**Choosing the pressure that gives Si5Sn2C (Cmm2) a wanted change in volume per atom**

This search concerns Si5Sn2C (Cmm2) and its change in volume per atom. The target is -1.13 %, with a tolerance of 0.10 %. The setting to vary is the pressure, and the runs use LDA in VASP 6.6.1. The only settings that can be computed are 1, 2, 3 and 4 GPa.

The first setting tried is 2 GPa. The calculation gives -2.11 %.
The result is below the target. A single run gives no direction. So a second run follows at 3 GPa, and it gives -3.08 %.
A straight line through the two latest runs suggests about 1.0 GPa. The run is made at 1 GPa, the closest available setting. It gives -1.09 %.
This value is close enough to -1.13 %. The search ends after three runs.